Locating the pressure at which TiO2 (P6_3/mmc) attains a given band gap

For TiO2 (P6_3/mmc), the question is which pressure brings the band gap to 4.913 eV, within 0.020 eV. This is answered by calculations with r2SCANh in VASP. The crystal structures had been relaxed with PBEsol before these calculations. Runs are limited to 0, 2, 4, 6 and 8 GPa, and no intermediate settings are available.

Starting at 4 GPa, we obtain 4.835 eV. This is too low, and a single run does not show which way to go, so a second run is made at 2 GPa. It gives 4.739 eV. A straight line through the last two runs reaches the target at about 5.6 GPa. The nearest available setting is 6 GPa, which gives 4.925 eV. This lies within the tolerance, and the search is complete after three runs in total.